Which of these 11 crystals of space group P3m1 that contain sulfur reaches a density of 4.545 g/cm³, within 0.100 g/cm³? We find out by running MACE-MPA-0 in MACE 0.3.16 on one candidate after another.

Here are the candidates with their known mean atomic mass:

| candidate | mean atomic mass (u) |
|---|---|
| Zn3Cd3SeS5 | 64 |
| Cd2HgSeS2 | 95 |
| Zn2BeS3 | 39 |
| ZnS | 49 |
| MgZnCd2S4 | 55 |
| Cd3SnSe2S2 | 85 |
| MgZnS2 | 38 |
| Hg6TeSe4S | 140 |
| MgCdSeS | 62 |
| LaYS3 | 65 |
| Li4S3O | 17 |

Among crystals of space group P3m1 that contain sulfur, a higher mean atomic mass mostly goes with a higher density, according to earlier results. That helps us pick the next candidate.

The first candidate, MgZnCd2S4, comes out at 3.839 g/cm³.

That is too low, so next we take a crystal with a higher mean atomic mass: Zn3Cd3SeS5, whose mean atomic mass is 64 u. It gives 4.510 g/cm³.

This crystal meets the target, and we stop after two runs.